# Searching crystals of space group P4/mmm that contain palladium for a given elastic constant C13

Among 12 crystals of space group P4/mmm that contain palladium, we look for one with an elastic constant C13 within 4 GPa of 102 GPa. Calculations with MACE-MPA-0 in MACE are run for one candidate at a time. For each candidate the formation energy is already known from earlier calculations:

```
candidate   formation energy (eV/atom)
Fe3Pd4Pt                        -0.094
Co2PdIrSi8                      -0.416
MgTiPd2                         -0.641
AuPd2Sn                         -0.361
SrPdO2                          -1.716
GaPd5P                          -0.561
V3Zn8Pd                         -0.056
Fe2Co2NiPd                       0.036
CuPdIr4                          0.751
FeNiPdPt                        -0.107
Fe2NiPd                         -0.024
MgGa6Pd                         -0.209
```

Earlier results for crystals of space group P4/mmm that contain palladium show that those with a higher formation energy mostly have a higher elastic constant C13. This guides the choice.

Our first choice is MgTiPd2, and its elastic constant C13 is 84 GPa.

Since the value is too low, we choose AuPd2Sn, whose formation energy is higher, at -0.361 eV/atom. Its result is 106 GPa.

AuPd2Sn meets the target with 106 GPa, after two runs.